This search targets a volume per atom of 11.347 Å³, within 0.008 Å³, for MgSnO3 (R-3), varying the strain along [0001] under uniaxial stress. All runs use PBEsol in VASP 6.6.1. Calculations are available only at the following settings: -0.75, 0, +0.75 and +1.5 %.

Starting at +0.75 %, the calculation returns 11.394 Å³.

It is known that stretching a crystal usually gives it more volume. As the value was too high, the search moved to 0 %, and the result was 11.343 Å³.

This is within the tolerance, and the search was stopped after two runs.

By interpolation between the runs, the value 11.347 Å³ corresponds to about +0.059 %.